At which pressure does Rb2S (antifluorite) reach a band gap of 3.289 eV, within 0.010 eV? We answer that by running HSE06@PBE calculations in GPAW. Before any of this, the crystal structures were relaxed using PBEsol. Keep in mind that the choices are 0, 1, 2 and 3 GPa. We can't do a run at any other setting.

Our first run is at 1 GPa, and it comes out at 3.117 eV.

That's too low, and from one run we can't tell which way to go, so we try 3 GPa. It gives 3.295 eV. This result meets the target within the tolerance, and with two runs made, we're finished.